The aim is to locate the biaxial strain in its plane for which WMoS4 (single layer) has a mean nearest-neighbour distance of 2.390 Å, accurate to 0.001 Å, and GPAW calculations at the PBEsol level serve this purpose. In practice this question can only be addressed at -1.5, -0.75, 0, +0.75 and +1.5 %, since these are the only settings at which runs are possible.

Starting at 0 %, one obtains 2.394 Å. The result so far was too high, and since stretching a crystal usually moves its atoms apart, the next run used -1.5 %, which gave 2.386 Å. Linear estimation from the two most recent results places the target near -0.75 %. The closest setting on offer is -0.75 %, where the result is 2.390 Å. Since this meets the target of 2.390 Å within the tolerance, the search ended here, having required three runs in all.